For KZnF3 (cubic perovskite) we ask which biaxial strain in the (110) plane gives a minimum direct gap of 5.215 eV within 0.020 eV. The answer comes from a series of WC calculations carried out in GPAW 26.7.0. We can only run the calculation at the following settings: -1.2, 0, +1.2 and +2.4 %.

We begin with 0 %, which gives 5.516 eV. Since the result is too high and one run gives no direction, we add a run at -1.2 %. It gives 5.572 eV. That step took us the wrong way. At +2.4 %, on the opposite side, the result is 5.203 eV. That is within the tolerance, and the search ends here.